At what thickness of a film with (110) faces does the electron affinity of ZnS (zinc blende) reach 3.453 eV, within 0.020 eV? Calculations with r2SCAN in GPAW answer this. The settings that can be computed are 3.9, 7.7, 11.6 and 15.4 Å.

First run: 3.318 eV at 7.7 Å. This is too low. One run does not show which way to go, so a second run is made at 3.9 Å. It gives 2.995 eV. Wrong direction. The search switches to 15.4 Å. There the value is 3.447 eV. This is within tolerance. The search ends at 15.4 Å, with 3.447 eV, after three runs.

The table below lists every run in chronological order.

| thickness (Å) | electron affinity (eV) |
|---|---|
| 7.7 | 3.318 |
| 3.9 | 2.995 |
| 15.4 | 3.447 |